Target: a shear modulus of 14.32 GPa, within 1.00 GPa. Candidates: 11 crystals that contain cadmium. Each is calculated in turn with MACE-MPA-0 in MACE 0.3.16. The following table gives the formation energy of the candidates. These values come from earlier calculations.

| candidate | formation energy (eV/atom) |
|---|---|
| InCdSbS (R3m) | -0.339 |
| EuCd2SbAs (P-3m1) | -0.562 |
| TiCd2SnO6 (R3) | -1.979 |
| GaCd2AgO4 (Ama2) | -1.192 |
| Cd4As2Se (P-6m2) | -0.183 |
| ZnCdSi2O6 (Cm) | -2.077 |
| Cd6TeSeS4 (C222) | -0.598 |
| MgCdSi2As2P2 (P-4) | -0.268 |
| Li2CdSiS4 (I-4) | -0.975 |
| CdS (zinc blende) | -0.646 |
| HfCd2O4 (Pbam) | -2.213 |

Earlier results cover crystals that contain cadmium. Within this group, the shear modulus is mostly lower when the formation energy is higher. This trend guides the next choice.

First, Li2CdSiS4 is tried. Its shear modulus is 18.38 GPa. The last result is too high. A crystal with a higher formation energy is next. This is CdS, with a formation energy of -0.646 eV/atom. It gives 14.18 GPa. This crystal is the one sought. The search ends after two runs.